Finding the biaxial strain in the (001) plane that gives ThCu2Sn2 (P4/nmm) the strain normal to the plane we want

At what biaxial strain in the (001) plane does the strain normal to the plane of ThCu2Sn2 (P4/nmm) reach 1.275 %, to within 0.200 %? In this example we answer that question with PBEsol calculations in the unnamed plane-wave code. We are limited to a fixed set of settings here, namely -2, -1, +1 and +2 %, so no other values can be chosen.

Starting at +1 %, we obtain −1.396 %. With the value currently too low, we can use the fact that a crystal that is stretched in a plane usually gets thinner across it. This points us to −2 %, which gives 2.296 %. A straight line through the last two runs reaches the target at about −1.2 %. The nearest setting available is −1 %, which gives 1.173 %. This is near enough to 1.275 %, so we stop after three runs.

The table below lists every run described above, in the order in which they were carried out.

| strain (%) | normal strain (%) |
|---|---|
| 1 | −1.396 |
| −2 | 2.296 |
| −1 | 1.173 |